**Which of the crystals that contain magnesium has the wanted electronic permittivity**

Which of 13 crystals that contain magnesium has an electronic permittivity of 5.664, within 0.100? The electronic permittivity is calculated for one candidate at a time, with PBEsol in the unnamed plane-wave code.

The following table gives the band gap of each candidate. All values come from earlier calculations.

| candidate | structure | band gap (eV) |
|---|---|---|
| Mg4SiSnO8 | F-43m | 3.12 |
| MgSiO3 | R3c | 5.42 |
| MgTiZnSnO6 | R3 | 2.78 |
| BaMgSO | Cmcm | 2.41 |
| MgZn4S4O | Imm2 | 1.58 |
| MgSnPbBr6 | P312 | 1.73 |
| Mg8Se3S5 | P3m1 | 2.57 |
| MgTiO3 | cubic perovskite | 1.69 |
| Sr2CaMgF8 | I4/mmm | 6.27 |
| Mg2Zr3TiO10 | Cm | 3.39 |
| CaMgGaAgSe4 | I-4 | 1.34 |
| Mg2GaAgSe4 | I-42m | 1.33 |
| MgS | NiAs type | 3.34 |

The search relies on earlier results for crystals that contain magnesium. In these, the electronic permittivity is mostly lower where the band gap is larger.

1. Starting candidate: MgTiZnSnO6, with 4.888.
2. The result is below the target. MgSnPbBr6 has a smaller band gap (1.73 eV) and is tried next. It gives 5.255.
3. That is too low. Next comes a crystal with a smaller band gap: Mg2GaAgSe4, at 1.33 eV. It gives 6.529.
4. Linear estimate: band gap about 1.60 eV. Closest left: MgZn4S4O, at 1.58 eV. Value: 5.657.

This is the crystal the search was for. The search ends.